We searched for the biaxial strain in the (001) plane at which the mean nearest-neighbour distance of Hf4PtSi3 (Pm) equals 2.6497 Å to within 0.0030 Å. All runs used PET-OMat-S as implemented in UPET. Only the settings 0, +1.5, +3 and +4.5 % can be computed.

At +1.5 %, the first calculation gave 2.6303 Å. So far the result is too low. It is known that stretching a crystal usually moves its atoms apart. The search therefore moves to +4.5 %. There the value is 2.6716 Å. From the last two runs, a linear estimate puts the target at about +2.9 %. The run at the nearest setting, +3 %, yielded 2.6503 Å. This meets the tolerance. In total, the search required three runs.

A complete record of the runs, in the order in which they were made, is given in the table below.

```
strain (%),mean nearest-neighbour distance (Å)
1.5,2.6303
4.5,2.6716
3,2.6503
```